The question is at which share of Se replaced by Te the lattice parameter c of Ga4Se3S (Cm) reaches 6.73 Å, within 0.02 Å. Calculations with MACE-MPA-0+D3(BJ) in MACE answer it. Runs are possible only at the following settings: 0, 33.3, 66.7 and 100 %.

A first run at 100 % gives 6.90 Å. Step one took the extreme setting. The value came out too high. This leaves settings on a single side. 33.3 % is chosen next. The result is 6.59 Å. A linear estimate from the last two runs gives about 63 %. The closest setting available is 66.7 %. The run there gives 6.73 Å. The condition is fulfilled. No further runs are needed.